The aim here is to find which of 15 crystals that contain tin has an effective electron mass of 0.241 mₑ within 0.040 mₑ, calculating the effective electron mass with PBEsol in VASP for one candidate at a time. Previous calculations supply the band gap for all candidates, listed in the table that follows.

\begin{tabular}{lr}
\hline
candidate & band gap (eV) \\
\hline
Cd2GeSnAsP3 (P1) & 0.345 \\
Zr4TiSn3O16 (Pmm2) & 1.859 \\
BaSr2Sn3O9 (P4/mmm) & 1.105 \\
Li6SiSn2F18 (P3) & 5.516 \\
SnSiO4 (Pmn2\_1) & 1.978 \\
ZnGeSnO4 (Imma) & 0.523 \\
Sn4Se3S5 (R3m) & 0.489 \\
Cs2SnBr6 (Fm-3m) & 1.270 \\
Ti2SnPb3O9 (Pmm2) & 1.989 \\
MgSnSbP (I2\_12\_12\_1) & 0.412 \\
WSiSn2O8 (R3m) & 1.703 \\
SiGeSn2O8 (P2\_1) & 1.398 \\
ZrSiGeSnO8 (Pmmm) & 1.245 \\
Ge3SnO8 (Cmmm) & 1.149 \\
Na2SnPbI6 (P4/mmm) & 0.501 \\
\hline
\end{tabular}

Earlier results for crystals that contain tin show that those with a larger band gap mostly have a larger effective electron mass, and this guided the choice of candidates.

The search begins with Cs2SnBr6, which gives an effective electron mass of 0.340 mₑ. The value is too high, which points to a crystal with a smaller band gap, and BaSr2Sn3O9, whose band gap is 1.105 eV, yields 0.186 mₑ. The value is too low, which points to a crystal with a larger band gap, and ZrSiGeSnO8, whose band gap is 1.245 eV, yields 0.335 mₑ. Since the result lies above the target, the next candidate has a smaller band gap. It is Ge3SnO8, at 1.149 eV, and it gives 0.206 mₑ. The value is close enough to 0.241 mₑ to identify this crystal as the one sought, after four runs.